Screening crystals of four elements by volume per atom

I look for a volume per atom of 19.3 Å³, within 0.5 Å³, among 10 crystals of four elements. Each candidate is calculated separately with PBE in VASP. Known mean atomic mass for all candidates:

| candidate | structure | mean atomic mass (u) |
|---|---|---|
| PrMnCuBi2 | P4/nmm | 135.47 |
| Hf2Nb4B2C3 | C2 | 71.48 |
| Ga2Cd3Fe2Ni3 | Cmcm | 76.44 |
| TiNbCN | Pmm2 | 41.70 |
| Re3MoSb2S4 | Pm | 102.63 |
| Na4PNCl2 | P3m1 | 25.98 |
| La2Al4Ag3Pd3 | Amm2 | 85.72 |
| AlFeBi2O6 | R3 | 59.68 |
| Sr2MnInGe2 | Pnma | 81.71 |
| Ni2CuTeO6 | R3 | 40.45 |

Earlier results for crystals of four elements show that those with a higher mean atomic mass mostly have a larger volume per atom. I use this to choose candidates.

1. First candidate: Ni2CuTeO6. Result: 10.8 Å³.
2. Below target. The next choice is La2Al4Ag3Pd3, with a higher mean atomic mass of 85.72 u, giving 19.6 Å³.

This crystal meets the target. Done after two runs.